Among 12 crystals that contain germanium, I looked for one with a degree of spin polarisation near the Fermi level of 73 % (within 2 %), calculating candidates one by one with PBE in SIESTA. These values refer to structures relaxed beforehand with PBEsol. The mean atomic mass is already known for all candidates:

| candidate | mean atomic mass (u) |
|---|---|
| Sc2CoGeN4 (P-6m2) | 34.7 |
| CrFeRh4Ge2 (R-3m) | 83.1 |
| CoGe (R-3m) | 65.8 |
| CoPt5Si2Ge (Pm) | 129.2 |
| FeCo3Ni3Ge (P4mm) | 60.2 |
| CrAl2FeGe2 (P-4m2) | 51.2 |
| Mn2CoCuGe2 (P-6m2) | 62.9 |
| Mn6GeSnC2 (P4/mmm) | 54.5 |
| MnAgGe (I4/mmm) | 78.5 |
| Mn2CoNiGe2 (P-6m2) | 62.1 |
| FeNi3Ir3Ge (P4mm) | 110.2 |
| Sc2NiGeN4 (P-6m2) | 34.7 |

Earlier results for crystals that contain germanium show that those with a higher mean atomic mass mostly have a lower degree of spin polarisation near the Fermi level, and this is used to guide the choice of candidates.

The calculation for FeCo3Ni3Ge, the first candidate, gives 42 %.

Since the result is below the target, I chose a crystal with a lower mean atomic mass, namely Sc2CoGeN4 (34.7 u), which gave 74 %.

That matches the target of 73 %, so this crystal is the one looked for.